At which pressure does the lattice parameter a of GaN (wurtzite) come to 3.1764 Å, within 0.0030 Å? We answer this with PBE calculations in VASP. Runs are available at 0, 2.5, 5, 7.5 and 10 GPa and at no other setting.

The first run, at 2.5 GPa, gives 3.2038 Å. It is known that pressure usually shortens the lattice parameters. As the present result is too high, the search continues with 5 GPa and finds 3.1895 Å. The last two runs define a straight line that hits the target at about 7.3 GPa. We calculate at the nearest available setting, 7.5 GPa, which gives 3.1761 Å. The value is close enough to the target, so the search concludes after three runs.